We sought the pressure at which the volume per atom of AgCl (rock salt) reaches 20.699 Å³, within 0.040 Å³, using r2SCAN calculations in VASP 6.6.1. Runs are available at 0, 0.5, 1, 1.5 and 2 GPa and at no other settings.

A calculation at 0 GPa gives a value of 21.265 Å³. Because pressure lowers the volume per atom, a result that is too high points towards 0.5 GPa. The calculation at that setting gives 21.072 Å³. A straight line through the last two runs reaches the target at about 1.47 GPa. The nearest available setting is 1.5 GPa, which gives 20.700 Å³. This lies within the tolerance, and the search ends here.